### Searching over strain along [001] under uniaxial stress for a target electronic permittivity in Nb2O5 (C2/m)

The task is to find the strain along [001] under uniaxial stress at which Nb2O5 (C2/m) has an electronic permittivity of 5.11. A result within 0.02 counts. We use SG4 in VASP 6.6.1. Before these calculations, each structure was relaxed with r2SCAN. The available settings are -3, -2, -1 and 0 %. No values in between can be computed here.

We begin with a run at −2 %. It returns 5.40. The value is above the target. With a single point we cannot yet see the direction. We try −3 %. The result is 5.58.

From a straight line through the last two results, we expect the target near −0.4 %. The nearest setting on offer is 0 %. There we get 5.11. That is within the tolerance, so the search ends.